The aim here is to find the biaxial strain in the (0001) plane at which the in-plane stress of Ti5CN4 (R-3m) reaches 11.638 GPa, within 1.000 GPa. This is done with calculations using PBEsol in Quantum ESPRESSO 7.5. It should be kept in mind that runs are possible only at -2, -1, +1 and +2 %.

Starting at -2 %, the calculated value is -12.625 GPa. At this stage the value is too low. Since more stretching needs more tensile stress, the search moved to -1 %, and the calculation there gave -6.135 GPa. The last two results suggest, using a straight line, that the target lies at about +1.7 %. The run at +2 %, the nearest available setting, gives 11.111 GPa. This result is close enough to the target of 11.638 GPa, and the search stops after three runs.